## LiCoO2 (R-3m): setting the mean nearest-neighbour distance through the choice of biaxial strain in the (0001) plane

I searched for the biaxial strain in the (0001) plane that gives LiCoO2 (R-3m) a mean nearest-neighbour distance of 2.004 Å, accepting a deviation of 0.001 Å. All runs used PBE with VASP 6.6.1. Runs are possible at 0, +1, +2 and +3 % and at no other settings.

At 0 %, the calculation gives 1.977 Å. At this point the result is too low. It is known that stretching a crystal usually moves its atoms apart, so the search moves to +1 %. This gives 1.985 Å.

Drawing a straight line through the two most recent points puts the target near +3.4 %, so the next run is at +3 %, the closest setting available, and it yields 2.004 Å. This meets the target within the tolerance. The search is complete after three runs.